### Adjusting pressure to obtain a given density for CeRuPO (P4/nmm)

At which pressure does the density of CeRuPO (P4/nmm) come to 7.754 g/cm³, within 0.050 g/cm³? I settle this with MACE-MPA-0 calculations in MACE. The set of settings I can compute is fixed to 0, 5, 10, 15 and 20 GPa, and no other setting can be checked.

At 20 GPa, the first calculation yields 8.415 g/cm³. So far the value is too high. It is known that pressure raises the density. I therefore choose 10 GPa as the next setting and obtain 7.982 g/cm³. The linear estimate from the last two runs is about 4.7 GPa. The closest setting is 5 GPa. It gives 7.734 g/cm³. The result lies within the tolerance. I end the search after three runs.

I list the complete sequence of runs below, in the order in which I performed them.

```
pressure (GPa)  density (g/cm³)
20                        8.415
10                        7.982
5                         7.734
```